This search goes through 9 crystals that contain rhodium one at a time, calculating the degree of spin polarisation near the Fermi level with r2SCAN in VASP 6.6.1, until one reaches 26.44 % within 2.00 %. These runs used structures relaxed previously with PBE.

The mean atomic mass of every candidate is already known and is listed below.

| candidate | mean atomic mass (u) |
|---|---|
| Co3Rh (R-3m) | 69.93 |
| CuRh (Pmma) | 83.23 |
| Mn3Al3Rh2 (P-6m2) | 56.45 |
| Al3CoPtRh (P4mm) | 72.98 |
| MnCd2Rh (Heusler) | 95.67 |
| CoRh (P3m1) | 80.92 |
| Co3Rh (Cu3Au type) | 69.93 |
| NiRhRu (P3m1) | 87.56 |
| CoRhRu (Imm2) | 87.64 |

Earlier results for crystals that contain rhodium show that those with a higher mean atomic mass mostly have a lower degree of spin polarisation near the Fermi level, which guides the choice here. We begin with MnCd2Rh. Its degree of spin polarisation near the Fermi level is calculated as 24.21 %. As the result is below the target, the next candidate should have a lower mean atomic mass. CoRhRu, at 87.64 u, comes out at 10.98 %. The rule of thumb fails for CoRhRu, whose result is further off than before. So more than mean atomic mass is at work here. Carrying on. Since that is too low, CoRh is run next for its lower mean atomic mass (80.92 u). It gives 27.07 %. This crystal is the one sought, and the search ends.